**Memo: biaxial strain in the (001) plane needed to reach a target density for IrGe (Pnma)**

Question: at which biaxial strain in the (001) plane does the density of IrGe (Pnma) reach 13.79 g/cm³, within 0.01 g/cm³? Calculations with PET-OMat-S in UPET are used to answer it. Only the following settings can be checked: -1, -0.5, 0, +0.5 and +1 %.

The first run, at 0 %, gives 13.73 g/cm³. The value so far is too low. Since stretching a crystal usually lowers its density, the next run moves to -0.5 %, which gives 13.79 g/cm³. This lies within tolerance of the target of 13.79 g/cm³, and the search ends after two runs.